## Target maximum zone-centre phonon frequency without LO shift for Hg2SeS (P3m1): search over biaxial strain in the (0001) plane

Calculations with PBEsol+D3(BJ) in SIESTA 5.4.2 are used to determine the biaxial strain in the (0001) plane at which the maximum zone-centre phonon frequency without LO shift of Hg2SeS (P3m1) equals 268.6 cm⁻¹, within 1.0 cm⁻¹. Runs can be performed at -3.6, -2.4, -1.2 and 0 %, and at no other setting.

A first calculation at -2.4 % gives 281.5 cm⁻¹. The result exceeds the target. To establish the direction, a second run is made at -3.6 %. It gives 289.5 cm⁻¹. Linear estimation from the last two runs places the target near -0.5 %. The closest available setting, 0 %, gives 267.9 cm⁻¹. The result agrees with the target of 268.6 cm⁻¹ within the tolerance, so no further runs were made.